Which pressure brings the volume per atom of AlGa3P4 (R3m) to 19.831 Å³, give or take 0.070 Å³? The answer comes from PBE calculations in VASP. At present, the runs are limited to 0, 1.5, 3, 4.5 and 6 GPa.

The first run, at 0 GPa, gives 20.849 Å³.

So far the result is too high, and pressure lowers the volume per atom. This points to 1.5 GPa as the next setting. It gives 20.470 Å³.

A straight line through the last two runs reaches the target at about 4.0 GPa. The nearest available setting is 4.5 GPa, which gives 19.807 Å³.

This is within the tolerance, so the search ends here.